Among 10 crystals of three elements, one with a maximum zone-centre phonon frequency without LO shift of 900 cm⁻¹ is wanted. Results within 10 cm⁻¹ count as a match. The maximum zone-centre phonon frequency without LO shift comes from SevenNet-0 calculations in SevenNet, done for one candidate after another. We begin with known values. The following table gives the volume per atom of each candidate from earlier calculations.

```
candidate  structure  volume per atom (Å³)
MgHfO3        I4/mcm                  12.5
Ge2SnTe3      I4/mmm                  29.0
NbPb2O4       I4/mmm                  15.6
Ni3IrSi8        Cmmm                  13.9
MnAl2Ru       P4/mmm                  13.4
ScIn3O6           R3                  13.0
Cu2PF          P-4m2                  13.3
TaNbP2         P-3m1                  16.1
Zr2SN           R-3m                  15.3
Al3CuAg         P3m1                  16.6
```

The choice of candidate follows earlier results. For crystals of three elements, the maximum zone-centre phonon frequency without LO shift mostly falls as the volume per atom rises.

The search begins with Zr2SN. Its maximum zone-centre phonon frequency without LO shift is 371 cm⁻¹. The last result is below the target. So I looked for a smaller volume per atom. MgHfO3 has a volume per atom of 12.5 Å³ and gives 902 cm⁻¹. The result lies within the tolerance. This crystal is the answer, found after two runs.